From a set of 13 crystals of space group C2/m, a crystal with a band gap of 5.67 eV, allowing a deviation of 0.20 eV, is to be found. Each candidate is calculated individually in VASP at the HSE06 level. Relaxed structures from PBE served as input for the calculations reported here.

The following table gives the known mean atomic mass of every candidate.

```
candidate   mean atomic mass (u)
Y9Sc2InN12                    49
Si2Sn                         58
Y2Si2O7                       31
ZrSiGe4N8                     37
Zr2HfWS8                      67
Zn2As2O7                      36
HfPt2SnS8                     79
Li2TaNbO6                     38
Zn2P2O7                       28
Sc5AlN6                       28
In2Ge2O7                      44
Zr2TiSnS8                     50
Sn2Pb3S5                     102
```

For crystals of space group C2/m, it is known from earlier results that a higher mean atomic mass is mostly accompanied by a smaller band gap. This trend is used to select the next candidate. The first candidate is Zn2As2O7, for which a band gap of 3.59 eV is obtained. A lower mean atomic mass is sought in the next candidate because the last result lies below the target. This leads to Zn2P2O7, with 28 u, which gives 5.53 eV. The target is met by Zn2P2O7, with a value of 5.53 eV. The search required two runs.